Which of 12 sulfur vacancies in crystals that contain sulfur has a defect formation energy of 3.49 eV, within 0.07 eV? To find out, we run PBE+D3(BJ) calculations in VASP, one candidate per run.

So we start from what earlier calculations give for the maximum shift of a host atom of each candidate:

```
candidate   crystal structure                                     defect  max. shift of a host atom (Å)
PtSn3S8                  C2/m  S vacancy (site 3 of 4), cell of 23 atoms                          1.202
WMo3Se5S3                P3m1  S vacancy (site 3 of 3), cell of 35 atoms                          0.090
GeSnSe3S                 P3m1                S vacancy, cell of 23 atoms                          0.667
Hf2Pt2SeS7                 Cm  S vacancy (site 3 of 7), cell of 23 atoms                          0.655
ZrSnSeS3                 P3m1  S vacancy (site 3 of 3), cell of 23 atoms                          0.698
PtSeS                    P3m1                S vacancy, cell of 26 atoms                          0.137
TaMoSeS3                 P3m1  S vacancy (site 3 of 3), cell of 23 atoms                          0.335
Sn3SeS5                  P3m1  S vacancy (site 2 of 5), cell of 35 atoms                          0.706
As2S3                    C2/m  S vacancy (site 3 of 3), cell of 29 atoms                          0.343
WSeS                     P3m1  S vacancy (site 2 of 4), cell of 35 atoms                          0.044
W3MoSe3S5                  Cm  S vacancy (site 5 of 5), cell of 23 atoms                          0.056
CuBiSCl2                 Cmcm                S vacancy, cell of 29 atoms                          0.880
```

Earlier results for sulfur vacancies in crystals that contain sulfur show that those with a larger maximum shift of a host atom mostly have a lower defect formation energy, so we use that to choose.

1. Starting with the S vacancy in As2S3, we get a defect formation energy of 1.05 eV.
2. The result lies below the target. The next candidate therefore has a smaller maximum shift of a host atom, namely the S vacancy in WSeS at 0.044 Å, and gives 3.62 eV.
3. From a straight line through the last two results, we'd want a maximum shift of a host atom around 0.059 Å. That points to the S vacancy in W3MoSe3S5 (0.056 Å), with a result of 3.53 eV.

Here we have it: this crystal is the one we wanted.